**Pressure as a handle on the mean nearest-neighbour distance of CdS (zinc blende)**

The goal is to find the pressure at which the mean nearest-neighbour distance for CdS (zinc blende) comes to 2.4979 Å, within 0.0040 Å. I ran PBE calculations in CP2K 2026.2 at several settings. For reference, the setup only allows runs at 0, 2, 4 and 6 GPa.

The first run, at 0 GPa, gives 2.5749 Å.

As the value is too high and pressure usually brings the atoms closer together, the search shifts to 4 GPa. That run gave 2.5205 Å.

The linear estimate from the last two runs is about 5.7 GPa. I used the nearest available setting, 6 GPa, and got 2.4983 Å.

That's within the tolerance, so the search is done.

Here is the complete set of runs in the order they were made:

| pressure (GPa) | mean nearest-neighbour distance (Å) |
|---|---|
| 0 | 2.5749 |
| 4 | 2.5205 |
| 6 | 2.4983 |